The question is which biaxial strain in the (001) plane brings the density of SiSe2 (C2) to 3.475 g/cm³, within 0.010 g/cm³. Each run uses PET-OMAD-S in UPET. Available settings for runs: -2, -1, 0, +1 and +2 %, and none in between.

Run one: 0 %, with 3.375 g/cm³. So far the result is too low, and stretching a crystal usually lowers its density. The search therefore moves to -2 %: 3.482 g/cm³. The result lies within tolerance, and the search is complete after two runs. Interpolating between runs puts exactly 3.475 g/cm³ at about -1.87 %.